The aim is the biaxial strain in the (11-20) plane giving AlGa5Sb6 (P3m1) a strain normal to the plane of -0.90 %, within 0.10 %, found by PET-OMAD-S+D3(BJ) calculations in UPET. Values exist only at -1.5, -0.75, +0.75 and +1.5 %, with no intermediate settings.

Run one, at +0.75 %, gives -0.49 %.

It is known that a crystal that is stretched in a plane usually gets thinner across it. As the value obtained so far is too high, +1.5 % is chosen next and yields -0.95 %. The result matches the target of -0.90 % within the tolerance, so the search ends after two runs.